### Finding the pressure that gives Nb3Co2NiRu6 (Pmm2) a chosen volume per atom

We seek the pressure at which Nb3Co2NiRu6 (Pmm2) has a volume per atom of 13.897 Å³, within 0.030 Å³. The calculations use PBE in VASP. Only the following settings can be computed: 0, 4, 8 and 12 GPa.

The first run is at 4 GPa. It gives 13.686 Å³. The value so far is too low. We know that pressure lowers the volume per atom. The next setting is therefore 0 GPa. It gives 13.896 Å³. The result is close enough to 13.897 Å³. No further run is needed.